## Searching crystals that contain iron for a target mean nearest-neighbour distance

The task: find one of 14 crystals that contain iron whose mean nearest-neighbour distance is 2.24 Å, within 0.03 Å. We calculate candidates one by one with WC in SIESTA.

For all candidates the mean atomic mass is known in advance. Here it is:

<table>
<tr><th>candidate</th><th>structure</th><th>mean atomic mass (u)</th></tr>
<tr><td>MnFeCo3Pt3</td><td>R-3m</td><td>109</td></tr>
<tr><td>FeS2</td><td>Pa-3</td><td>40</td></tr>
<tr><td>FeB4</td><td>Pnnm</td><td>20</td></tr>
<tr><td>FeCu2SnS4</td><td>Fmm2</td><td>54</td></tr>
<tr><td>FeHO2</td><td>Pmn2_1</td><td>22</td></tr>
<tr><td>KFe2BiAs</td><td>I4mm</td><td>87</td></tr>
<tr><td>FeNi3</td><td>Pmmm</td><td>58</td></tr>
<tr><td>Li2FeCoP2</td><td>P-4m2</td><td>32</td></tr>
<tr><td>FeCo3</td><td>Cmmm</td><td>58</td></tr>
<tr><td>FeAsS</td><td>P2_1/c</td><td>54</td></tr>
<tr><td>Fe3Ni2</td><td>R-3m</td><td>57</td></tr>
<tr><td>FeRh</td><td>CsCl type</td><td>79</td></tr>
<tr><td>LaFeAsO</td><td>P4/nmm</td><td>71</td></tr>
<tr><td>BiFeO3</td><td>R3c</td><td>63</td></tr>
</table>

Earlier data on crystals that contain iron show a trend. Those with a higher mean atomic mass mostly also have a larger mean nearest-neighbour distance. We let this trend guide the search. The search begins with KFe2BiAs, at a mean nearest-neighbour distance of 2.63 Å. The result lies above the target. The next candidate needs a lower mean atomic mass. We take FeCo3 (58 u) and get 2.47 Å. We need a lower value, so we move to a lower mean atomic mass. FeS2 has 40 u and gives 2.22 Å. That matches the target of 2.24 Å, and we stop here after three runs.